Selection from sheets that contain molybdenum by in-plane Young's modulus

The search covers 11 sheets that contain molybdenum, with a target in-plane Young's modulus of 106.6 N/m and a tolerance of 1.0 N/m. The in-plane Young's modulus of one candidate at a time is calculated with PET-OMAD-S in UPET. Earlier calculations give the following values of mean nearest-neighbour distance for the candidates.

```
candidate  mean nearest-neighbour distance (Å)
Mo2SeS3                                  2.408
W2MoTe3S3                                2.508
MoSe2                                    2.514
WMoTe3S                                  2.570
WMoS4                                    2.393
WMoTe4                                   2.715
ReMoTe4                                  2.685
MoTeS                                    2.507
TiMoTe4                                  2.723
W2MoSe6                                  2.520
MoTe2                                    2.713
```

As a guide, earlier data on sheets that contain molybdenum show that the in-plane Young's modulus is mostly lower for those whose mean nearest-neighbour distance is larger.

1. The calculation for WMoTe4, chosen first, gives an in-plane Young's modulus of 87.9 N/m.
2. The value lies below the target, so WMoTe3S, whose mean nearest-neighbour distance is smaller at 2.570 Å, is calculated next. It gives 94.2 N/m.
3. Too low. Moving to a smaller mean nearest-neighbour distance, the next candidate is MoTeS (2.507 Å), with a result of 106.3 N/m.

This matches the target within the tolerance, so this crystal is the one sought.